The question is at which pressure the electron mean free path at 300 K of AlRh (CsCl type) reaches 62.7 nm, within 0.3 nm. We answer it with r2SCAN calculations in the unnamed code. Any run has to use one of 0, 1.5, 3, 4.5 and 6 GPa. Settings in between are not available.

At 0 GPa the result is 59.9 nm. The first run used a setting at the end of the range. Its result was too low. Only settings on one side remain. The next run uses 1.5 GPa. It gives 61.2 nm. Fit a straight line to the last two results and the target lands at roughly 3.2 GPa. At 3 GPa, the nearest setting, we get 62.5 nm. That is within the tolerance, so the search stops here.